### Adjusting pressure to reach a target bulk modulus for Mo (bcc)

Which pressure gives Mo (bcc) a bulk modulus of 313 GPa, within 2 GPa? Each run is a PBEsol calculation in VASP. Runs are limited to 0, 2.5, 5 and 7.5 GPa.

Starting at 0 GPa, the result is 282 GPa. First run at an extreme setting: the value is too low. All remaining settings lie on one side of it. Next is 5 GPa, with a result of 302 GPa. Drawing a straight line through the last two results gives about 7.8 GPa. 7.5 GPa is the nearest setting and yields 312 GPa. This is within the tolerance, so the search ends.